Which of the crystals of space group P2/m has the longitudinal speed of sound we want

Which of these 11 crystals of space group P2/m has a longitudinal speed of sound of 3.546 km/s, give or take 0.200 km/s? We go through them one by one, computing the longitudinal speed of sound with MACE-MPA-0 in MACE.

From earlier calculations we already know the volume per atom of each candidate, which is listed here:

| candidate | volume per atom (Å³) |
|---|---|
| Ge2Sn4Se3S3 | 24.724 |
| NiAu2Pt | 15.770 |
| Mg4SiSnO8 | 10.406 |
| AlAgPt2Mo12 | 15.746 |
| Al2CuRh | 13.806 |
| GaInCu2O4 | 12.899 |
| Sn4Pb2Se3S3 | 27.292 |
| Ta2W2CN | 12.922 |
| Cd4SiSnO8 | 12.307 |
| NbMoAs4 | 17.555 |
| YSc2InN4 | 12.621 |

So, going by earlier results for crystals of space group P2/m, a larger volume per atom mostly means a lower longitudinal speed of sound, and that is how the candidate is chosen. We start with Ge2Sn4Se3S3, and its longitudinal speed of sound comes out as 4.031 km/s. The result is too high, so a crystal with a larger volume per atom comes next: Sn4Pb2Se3S3, with a volume per atom of 27.292 Å³. It gives 3.549 km/s. With 3.549 km/s, Sn4Pb2Se3S3 meets the target of 3.546 km/s. The search took two runs.